So for MgS (rock salt), we're looking for the biaxial strain in the (001) plane where the minimum direct gap comes out at 4.46 eV, within 0.03 eV. The runs are r2SCAN, done in Quantum ESPRESSO. The geometries here were relaxed with PBE first. These calculations used them as they were. The choices are -1.5, 0, +1.5 and +3 %. Those are the only settings we can run.

At +1.5 %, the result is 4.24 eV. That's our starting point. The value is too low. To see which way it moves, we need a second run. At -1.5 % it's 4.56 eV. A linear estimate from the last two runs says about -0.6 %. Closest available is 0 %. It gives 4.45 eV. This one is within the tolerance. So we are finished. It took three runs.